The target is a mean nearest-neighbour distance of 1.9256 Å for MgAl2O4 (spinel), within 0.0009 Å. We calculate with PBEsol+D3 in SIESTA to locate the biaxial strain in the (001) plane that gives it. Runs are available at -1.5, -1, -0.5 and 0 % and at no other setting.

The first run, at -0.5 %, gives 1.9236 Å. The value so far is too low. Since stretching a crystal usually moves its atoms apart, the search moves to 0 %, which gives 1.9282 Å. Settings -0.5 % and 0 % are neighbours, and their results enclose the target of 1.9256 Å. Neither result lies within the tolerance, so the search stops without a match. The nearest result belongs to -0.5 % (1.9236 Å), and a straight line between the two reaches 1.9256 Å at roughly -0.28 %.